Which biaxial strain in the (001) plane gives SnO2 (rutile) an elastic constant C11 of 238.78 GPa, within 3.00 GPa? Runs with PBEsol in Quantum ESPRESSO are carried out until this is settled. Runs are available at -3, -2, -1 and 0 % and at no other settings.

Starting at 0 %, the value comes out as 230.43 GPa. An extreme setting was tried first. Its result falls short of the target, which leaves settings on one side only. Next: -2 %, with 256.99 GPa.

A linear estimate from the last two runs places the target near -0.6 %. We therefore run at -1 %, the closest setting available, and obtain 244.08 GPa. No available setting meets the tolerance. The target of 238.78 GPa falls between the results for the neighbouring settings -1 % and 0 %, and the closest result is that of -1 %, namely 244.08 GPa. Linear interpolation between the two places the target at about -0.6 %.

A complete list of the runs, given in the order in which they were performed, appears in the table below.

```
strain (%)  C11 (GPa)
0              230.43
-2             256.99
-1             244.08
```